Among 12 crystals that contain oxygen, one with an elastic constant C11 of 343.6 GPa is sought. The tolerance is 9.0 GPa. Candidates are calculated one after the other with PBE in GPAW. The table below shows the formation energy for each candidate. These values come from earlier calculations.

| candidate | formation energy (eV/atom) |
|---|---|
| ZrO2 (P4_2/nmc) | -3.42 |
| HfSi2SnO8 (I-4m2) | -2.56 |
| ZnO (wurtzite) | -1.42 |
| SnSiO4 (F-43m) | -1.93 |
| MgZn5O6 (P31m) | -1.62 |
| ZrGeO4 (I-4m2) | -2.43 |
| SrNbO3 (cubic perovskite) | -2.84 |
| Ba2InAgO4 (P4/mmm) | -1.80 |
| ScAlO3 (R-3) | -3.19 |
| GeO2 (rutile) | -1.60 |
| La2TiPbO6 (R-3) | -2.77 |
| CdO (zinc blende) | -0.99 |

Earlier results cover crystals that contain oxygen. In them, a lower elastic constant C11 usually accompanies a higher formation energy. That trend guides which candidate comes next. The opening candidate is ZnO, with a result of 189.1 GPa. The value falls short. A lower formation energy should help. La2TiPbO6 has -2.77 eV/atom and gives 196.6 GPa. This lies below the target. The search moves to a lower formation energy. The candidate is ZrO2 (-3.42 eV/atom), and it gives 339.8 GPa. This is the crystal sought. The search is complete.